# Matching the minimum direct gap to a target across crystals that contain selenium

One of 11 crystals that contain selenium is wanted whose minimum direct gap is 2.063 eV within 0.070 eV. The minimum direct gap comes from PBE runs in CP2K 2026.2, one crystal per run. Relaxation of the structures had been done earlier, with PBEsol.

The mean atomic mass of each candidate, known beforehand, is listed below.

```
candidate    structure  mean atomic mass (u)
K4TeSe            R-3m                  60.5
GeSe2            I-42d                  76.9
GaTlTeSe          Fmmm                 120.2
Zn2TeSe             P2                  84.3
Rb4ZrSe4         P-43m                  83.2
BaHg2Si2Se7         Pc                  95.6
Zr3TeSe3S2          R3                  78.0
Ga2CdSe2S2          C2                  67.7
Cd2TeSe           P3m1                 107.8
MgSc2Se4        spinel                  61.4
ZnIn2Se4        spinel                  87.3
```

Guide for the choice: in earlier results for crystals that contain selenium, the minimum direct gap was mostly smaller where the mean atomic mass was higher.

First run: Zr3TeSe3S2, giving 0.747 eV. Too low, so next comes a crystal with a lower mean atomic mass: K4TeSe, at 60.5 u. It gives 2.104 eV. The crystal fits the target 2.063 eV. The search is finished.